It is asked at which share of K replaced by W the volume per atom of K (bcc) reaches 69.71 Å³, within 3.00 Å³. The question is answered by calculations with PBEsol in Quantum ESPRESSO. The settings open to calculation are restricted to 0, 50, 75 and 100 %.

The first run, at 75 %, gives 17.22 Å³. Because the value is too low and the direction of the required change is not yet known, a second calculation is performed at 50 %. The result is 23.12 Å³.

A further step in the same direction is needed, and the run at 0 % gives 70.67 Å³. The tolerance is thereby met, and no further runs are needed.